### Search among crystals that contain lanthanum for a target minimum direct gap

Our aim was to identify, among 8 crystals that contain lanthanum, a crystal with a minimum direct gap of 1.22 eV to within 0.09 eV. Each candidate's minimum direct gap was calculated in turn with LAK in VASP. We took the crystal structures as relaxed earlier with LDA. The following table lists the candidates together with their mean atomic mass, known in advance.

```
candidate      structure  mean atomic mass (u)
Ca2LiLaTi4O12     I4/mmm                  30.5
NaLaSn2O6           Pmm2                  49.5
LiLaSn2O6           Pmm2                  47.9
LiLaP2O7           I-4m2                  29.1
LiLaNb2O7          I-4m2                  40.3
LaAlO3              R-3c                  42.8
LiLaSb2O7          I-4m2                  45.6
KLaSn2O6          P4/mmm                  51.1
```

For crystals that contain lanthanum, previous results indicate that the minimum direct gap tends to be larger where the mean atomic mass is higher, and the choice of the next candidate followed this trend.

Our starting point was NaLaSn2O6, for which the calculation gave 3.58 eV. The result was too high. We therefore chose a candidate with a lower mean atomic mass, Ca2LiLaTi4O12 with 30.5 u, and obtained 2.68 eV. Since the value lay above the target, the next candidate was LiLaP2O7, which has a lower mean atomic mass of 29.1 u, and its calculation returned 1.26 eV. The search therefore stopped with this crystal as the one being looked for.